I looked for the biaxial strain in its plane at which the band gap of Al5InTe3Se3 (single layer) hits 2.82 eV (tolerance 0.03 eV), using GLLB-SC in GPAW. The structures were relaxed with r2SCAN beforehand. Runs are only available at 0, +1, +2 and +4 %.

The first run, at +4 %, gives 2.46 eV.
+2 % comes next, because the first run sat at the limit of the settings and fell short, leaving only one side. It gives 2.82 eV.
This is within the tolerance, and the search is done.